The question is at which thickness of a film with (11-20) faces the band gap of NaBiS2 (R-3m) reaches 1.88 eV, within 0.03 eV. Calculations with PBE in the unnamed plane-wave code answer it. Calculations are available only at 4.1, 8.1, 12.2 and 16.3 Å, so the answer must be chosen from these settings.

In the first run, at 16.3 Å, the value obtained is 1.59 eV.

The opening run, at the outermost setting, returned a value that is too low. The remaining candidates all lie on one side of it, so 12.2 Å follows, with a result of 1.70 eV.

The last step went the right way but not far enough, so the next run goes further, to 4.1 Å. It gives 2.29 eV.

Since the runs at 4.1 Å and 12.2 Å bracket the target, 8.1 Å is tried next and gives 1.89 eV.

This agrees with the target of 1.88 eV within the tolerance, so the search ends after four runs.